The aim is the biaxial strain in the (0001) plane that brings the volume per atom of Ti5Sn3 (P6_3/mcm) to 18.847 Å³, within 0.070 Å³. Calculations with PBE in VASP answer this. Computations were restricted to -2.4, -1.2, 0, +1.2 and +2.4 %.

The first run, at 0 %, gives 19.230 Å³. The value so far is too high. Since stretching a crystal usually gives it more volume, the next setting is -1.2 %, which gives 18.874 Å³. This meets the target within tolerance, which ends the search.